Which biaxial strain in the (100) plane gives Cu2HgI4 (I-42m) a strain normal to the plane of -2.790 %, within 0.300 %? To find out, we calculate the strain normal to the plane with r2SCAN in VASP 6.6.1 at several settings. The choice is restricted to -2.4, -1.2, +1.2 and +2.4 %, since these are the only settings at which a run can be made.

Our first calculation is made at +1.2 %. It gives -1.420 %. So far the value is too high. Physics gives a clear hint here: a crystal that is stretched in a plane usually gets thinner across it. Following that hint, we move to +2.4 % and obtain -2.858 %. That is close enough to the target of -2.790 %, so we stop.